### Determination of the biaxial strain in the (001) plane at which LaSb (rock salt) attains a given Fermi velocity

The question to be answered is at which biaxial strain in the (001) plane the Fermi velocity of LaSb (rock salt) reaches 4.98 ×10⁵ m/s, within 0.01 ×10⁵ m/s. It is answered by calculations with PBE+D3 in VASP. Before the values were computed, the structures were relaxed with PBEsol. Calculations can be carried out at the following settings only: -3, -2, -1 and 0 %.

A first run is made at 0 %, and a value of 5.07 ×10⁵ m/s is obtained.

The first run is made at an extreme setting and yields a value that is too high. The remaining settings all lie on one side of it, so -1 % is chosen next. The result is 5.04 ×10⁵ m/s.

A straight-line estimate from the last two runs gives approximately -3.0 %. The nearest possible setting, -3 %, is taken, and a value of 4.94 ×10⁵ m/s results.

A straight line through the last two runs reaches the target at about -2.2 %. The nearest available setting is -2 %, which gives 4.98 ×10⁵ m/s.

The required value, 4.98 ×10⁵ m/s, is reproduced within the tolerance, and the search is concluded.